**Searching crystals that contain vanadium for a target effective electron mass**

Which of 13 crystals that contain vanadium has an effective electron mass of 1.498 mₑ, within 0.090 mₑ? We calculate the effective electron mass with PBE in GPAW 26.7.0, one candidate at a time. From earlier calculations, the candidates have the following band gaps:

```
candidate  structure  band gap (eV)
Ca2ScVO6        I4/m            1.6
RbVF3       P6_3/mmc            0.3
NbV3O10         Amm2            1.6
VGaC2         P6_3mc            0.5
VAlCd4O8        P2/m            0.4
KV2SbO8          R-3            2.7
V3In3N8           Pm            1.3
VBi2SbO8         P-1            1.1
VBi2AsO8         I-4            2.4
VF2           rutile            0.7
TaVO5             Cm            1.6
NbVO5         Pmc2_1            1.5
V2Cd2O7         C2/m            2.4
```

Earlier results on crystals that contain vanadium guide the selection. Where the band gap is larger, the effective electron mass is mostly larger as well. For VBi2SbO8, the first candidate, the calculation gives 0.520 mₑ. The result stays under the target. The next candidate, NbV3O10, has a larger band gap (1.6 eV) and gives 1.455 mₑ. That is within the tolerance, so this crystal is the one sought. The search stops here.